The task was to find which of 13 crystals that contain barium has a bulk modulus of 74 GPa, within 4 GPa. The bulk modulus was calculated for one candidate at a time with MACE-MPA-0 in MACE 0.3.16. The table below records the formation energy of each candidate, as obtained in earlier calculations.

| candidate | formation energy (eV/atom) |
|---|---|
| BaSc2ZrO6 (Pmc2_1) | −3.3873 |
| BaSrHf6O12 (R3m) | −2.9841 |
| BaHfAl4 (F-43m) | −0.0641 |
| BaSrHfSnO6 (P4_2/mmc) | −2.9319 |
| BaSn2PbO6 (Fm-3m) | −1.9237 |
| BaSrScNbO6 (P4/nmm) | −3.1732 |
| BaGeO3 (P6_3mc) | −2.3094 |
| Ba2SrHf3O9 (P4/mmm) | −3.5255 |
| BaSrHfSnO6 (P4mm) | −2.9337 |
| Ba2ZrTiSe6 (Fm-3m) | −1.4945 |
| KBaHfNbO6 (F-43m) | −3.0746 |
| BaSrPt10 (P6/mmm) | −0.5131 |
| Ba2ZrHfN4 (P4mm) | −1.3558 |

The choice was guided by earlier results for crystals that contain barium, among which a higher formation energy mostly went with a lower bulk modulus. BaSrPt10 was calculated first. Its bulk modulus came out at 161 GPa. Too high. The next candidate, BaHfAl4, had a higher formation energy (−0.0641 eV/atom) and gave 75 GPa. This crystal fulfilled the target, 74 GPa, and the search ended after two runs.